We have 14 crystals that contain gallium and want the one whose volume per atom is 19.32 Å³, within 0.70 Å³. Each candidate gets its own vdW-DF-C09 calculation in SIESTA, one after another. Here is the mean atomic mass for each candidate, known before we start:

<table>
<tr><th>candidate</th><th>mean atomic mass (u)</th></tr>
<tr><td>Sc2GaInO6 (P-3m1)</td><td>37.0</td></tr>
<tr><td>GaSb3Te2Se2S2 (Cm)</td><td>91.2</td></tr>
<tr><td>AlGa2InAs4 (P-42m)</td><td>72.6</td></tr>
<tr><td>GaIn4N5 (I-4)</td><td>59.9</td></tr>
<tr><td>GaInAs2 (P-4m2)</td><td>83.6</td></tr>
<tr><td>Ga2Ge2S5 (P-3m1)</td><td>49.4</td></tr>
<tr><td>GaInAsP (Pmm2)</td><td>72.6</td></tr>
<tr><td>LuYGa2In4 (Pmm2)</td><td>107.8</td></tr>
<tr><td>Ga2In4Sb5P (P3m1)</td><td>103.2</td></tr>
<tr><td>AlGa3As2P2 (Cm)</td><td>56.0</td></tr>
<tr><td>Sc2GaN3 (P-3m1)</td><td>33.6</td></tr>
<tr><td>GaSb (R-3m)</td><td>95.7</td></tr>
<tr><td>ScGaCu2O4 (P-3m1)</td><td>38.2</td></tr>
<tr><td>GaBPN (P3m1)</td><td>31.4</td></tr>
</table>

So, going by earlier results for crystals that contain gallium, a higher mean atomic mass mostly means a larger volume per atom, and that is how the candidate is chosen. Beginning with Sc2GaN3, we get a volume per atom of 10.69 Å³. We're below the target, so we pick AlGa2InAs4, whose mean atomic mass of 72.6 u is higher. That gives 24.55 Å³. A straight line through the last two results puts the target at a mean atomic mass of about 57.9 u. Among the candidates left, AlGa3As2P2 comes nearest with 56.0 u, and it gives 22.01 Å³. The linear estimate from the last two results is a mean atomic mass of about 38.4 u. Of those left, ScGaCu2O4 is nearest, with 38.2 u, and it comes out at 11.84 Å³. Drawing a straight line through the last two points, the target should sit near a mean atomic mass of 51.3 u. The closest remaining candidate is Ga2Ge2S5, at 49.4 u, which gives 19.07 Å³. This is the one we wanted, and the search ends after five runs.